Here there are 14 crystals that contain silicon, and the goal is the one whose bulk modulus comes to 141.53 GPa, within 6.00 GPa. Each candidate is calculated separately with PBEsol, using GPAW 26.7.0. Here is the volume per atom for each candidate, taken from earlier calculations:

| candidate | structure | volume per atom (Å³) |
|---|---|---|
| TiTaSi2 | P-6m2 | 15.2 |
| SiO2 | I-4m2 | 21.4 |
| SiSb | rock salt | 21.7 |
| Si4GeSn | I-4m2 | 22.6 |
| Mg8Si3Sn | Pm-3m | 22.1 |
| TiCrSi2 | Imm2 | 13.2 |
| SiGe | P-6m2 | 21.4 |
| TaBeSi | P6_3/mmc | 12.7 |
| Si3Ge | P-4m2 | 20.8 |
| HfSiC2 | P6_3mc | 13.1 |
| Fe3RuSi4 | R3 | 11.4 |
| Zn2Si2As3P | C2 | 20.7 |
| TaNiSi | half-Heusler | 14.8 |
| SiSe2 | I-42d | 25.4 |

We lean on earlier results for crystals that contain silicon here, which show that those with a larger volume per atom mostly have a lower bulk modulus.

The first calculation is for Si4GeSn, and the result is 77.88 GPa. Since that is too low, Zn2Si2As3P, with a smaller volume per atom of 20.7 Å³, is next. Result: 79.69 GPa. We're below the target, so we pick TiTaSi2 (P-6m2), whose volume per atom of 15.2 Å³ is smaller. That gives 170.24 GPa. Let me sum up where we are. The rule behind the search, together with the results in hand, narrows the volume per atom of the crystal we need to the range from 15.2 Å³ to 20.7 Å³. None of the remaining untried candidates sits inside it, so the search stops here. The closest value we saw was 170.24 GPa, and it belongs to TiTaSi2 (P-6m2).